In this part we want to find the biaxial strain in the (0001) plane at which the density of LiNbO2 (P6_3/mmc) reaches 6.14 g/cm³, within 0.01 g/cm³. To answer this we ran calculations with LDA in Quantum ESPRESSO 7.5. The runs were limited to -1.5, -0.75, 0, +0.75 and +1.5 %, so no other settings were available to us.

We started at 0 % and got 5.99 g/cm³. Since stretching a crystal usually lowers its density and our value was too low, it made sense to try -1.5 % next. That run gave 6.14 g/cm³. This meets the target: at -1.5 %, the value is 6.14 g/cm³, which is close enough to 6.14 g/cm³. We needed two runs in total.